## Tuning the mean nearest-neighbour distance of GaIn7TeSe7 (P3m1) through the shear strain between [11-20] and [1-100]

At which shear strain between [11-20] and [1-100] does the mean nearest-neighbour distance of GaIn7TeSe7 (P3m1) reach 2.637 Å, within 0.001 Å? We answer this with PET-MAD-S 1.6+D3(BJ) calculations in UPET 0.3.1. The calculations are limited to a fixed set of settings, namely 0, +1.5, +3 and +4.5 %.

A first calculation at 0 % yields 2.640 Å. With the first run already at an end of the range and its value too high, there was just one direction left to go. Moving that way to +3 % gave 2.633 Å.

A linear estimate through the two most recent results points to about +1.3 %. At +1.5 %, the nearest setting available, we get 2.636 Å. With the result inside the tolerance around the target of 2.637 Å, the search is complete.